Biaxial strain in the (11-20) plane as a means of setting the mean nearest-neighbour distance of ZnCdO2 (R3m)

Using CP2K at the PBE+D4 level, we search for the biaxial strain in the (11-20) plane at which ZnCdO2 (R3m) attains a mean nearest-neighbour distance of 2.0400 Å, to within 0.0006 Å. No settings other than -1, -0.5, 0, +0.5 and +1 % were included in the calculations.

At −1 %, the first run returns 2.0279 Å. The result to date is too low. It is established that stretching a crystal usually moves its atoms apart, so the search continues with 0 %, for which a value of 2.0352 Å is obtained. A straight line through the last two runs reaches the target at approximately +0.66 %. The nearest available setting, +0.5 %, gives 2.0376 Å. A linear estimate based on the last two runs places the target near +1.00 %. The closest setting available is +1 %, which yields 2.0402 Å. The result agrees with 2.0400 Å to within the tolerance, so the search ends here, after four runs in total.